For CdS (wurtzite), the share of Cd replaced by Hg required for a Debye temperature of 174.12 K within 3.00 K is located by successive PBEsol runs in VASP. Calculations are available only at the following settings: 0, 25, 50, 75 and 100 %.

Starting at 100 %, the calculation returns 164.69 K. With the first result, obtained at the end of the range, lying below the target, the remaining candidates all lie on one side. 75 % follows and yields 174.44 K. This agrees with the target within the tolerance. The search ends after two runs. An interpolated value of about 75.8 % corresponds to exactly 174.12 K.